Among 10 crystals that contain vanadium, one with a shear modulus of 179 GPa, within 5 GPa, was sought. The shear modulus was calculated for one candidate at a time with UPET at the PET-OMat-S level. The table below gives the formation energy of each candidate, as obtained in earlier calculations.

```
candidate,formation energy (eV/atom)
Ti3VWC5 (R3m),-0.637
NbVNi4 (Pmmn),-0.213
TaVWC2 (R3m),-0.412
V3Co3Si2GeSn (Pm),-0.255
HfTi2VSi4 (Pmmm),-0.423
HfVWC3 (P3m1),-0.436
VFeNi3Pt3 (P-4m2),-0.272
ZrHfV2N4 (Cmmm),-1.350
V4HCl (P-1),0.031
NbV3C4 (Pm-3m),-0.418
```

Earlier results for crystals that contain vanadium show that those with a higher formation energy mostly have a lower shear modulus. This is used to guide the choice of candidates.

A first calculation for VFeNi3Pt3 gave 87 GPa. The value falls short of the target. Accordingly, Ti3VWC5, whose formation energy is lower at −0.637 eV/atom, was calculated next and yielded 179 GPa. Ti3VWC5 gives 179 GPa and thereby meets the target. The search was ended after two runs.